The task is to find the biaxial strain in the (100) plane at which HfTi2N3 (I4/mmm) has a volume per atom of 10.233 Å³, to within 0.030 Å³. The answer is sought through PBE calculations in CP2K 2026.2. Results can be obtained at -1.2, 0, +1.2 and +2.4 % and at no other setting.

A first run at 0 % gives 10.408 Å³. The last value was too high, and stretching a crystal usually gives it more volume. Accordingly, -1.2 % is tried next and yields 10.234 Å³. That result lies within the tolerance, and the search is complete.